**Ta3AlCo8 (R3m): setting the mean nearest-neighbour distance by means of pressure**

This section describes a search for the pressure that brings the mean nearest-neighbour distance of Ta3AlCo8 (R3m) to 2.506 Å, within 0.003 Å. All runs use EAM in LAMMPS 22 Jul 2025. Calculations are available only at the following settings: 0, 5, 10 and 15 GPa.

Starting at 15 GPa, the value obtained is 2.471 Å. The present value is too low. As pressure usually brings the atoms closer together, the appropriate next setting is 5 GPa. The calculation at this setting gives 2.507 Å. With 2.507 Å at 5 GPa, the target is reached, and no further runs are required.